**Target volume per atom for NiAg4PdSn2 (Pm): a search over biaxial strain in the (001) plane**

At which biaxial strain in the (001) plane does the volume per atom of NiAg4PdSn2 (Pm) reach 16.91 Å³, within 0.02 Å³? I answer this with PBEsol calculations in Quantum ESPRESSO. Runs are available at -2, -1, 0, +1 and +2 % and at no other settings.

At 0 %, the result is 16.62 Å³.

My current result is too low, and stretching a crystal usually gives it more volume. I therefore chose +2 % and obtained 16.90 Å³. This result lies within the tolerance of the target, and I stop after two runs.